**ScGa2InO6 (R3): setting the band gap by varying the biaxial strain in the (0001) plane**

At which biaxial strain in the (0001) plane does the band gap of ScGa2InO6 (R3) come to 2.84 eV, within 0.01 eV? This was determined from LDA calculations in CP2K. All structures were relaxed with PBEsol before these calculations were carried out. Apart from -3, -2, -1 and 0 %, no settings are accessible to the runs.

A first calculation was made at 0 %, giving 2.75 eV.
The first run was made at an extreme of the available settings, and its result was too low. Only settings on one side therefore remain, so −2 % was tried next. This gave 2.92 eV.
From a straight line through the two most recent results, the target should be met near −1.1 %. The run was made at −1 %, the nearest possible setting, giving 2.84 eV.
The result is close enough to the target of 2.84 eV, and three runs were needed in total.